At which pressure does LaCu4Pd (R3m) reach a volume per atom of 14.82 Å³, within 0.06 Å³? This is determined by calculations with PBEsol in VASP. Runs exist for 0, 3, 6, 9 and 12 GPa only. Other settings are not covered.

A first calculation at 9 GPa gives 14.53 Å³.

6 GPa is chosen next. The value so far is too low, and pressure lowers the volume per atom. The run with 6 GPa gives 14.83 Å³.

That lies within the tolerance, so no further runs are made.